We want to find the pressure at which the band gap of Zn4Te2SeS (Amm2) reaches 0.977 eV, within 0.006 eV. To answer this, we run PBEsol calculations in VASP 6.6.1. Calculations can be run only at the settings 0, 2, 4 and 6 GPa.

The first run, at 2 GPa, gives 0.909 eV.

This is too low, and a single run does not tell us which way to go, so we make a second run at 6 GPa. It gives 0.979 eV.

With this, the target of 0.977 eV is met within the tolerance, and we stop.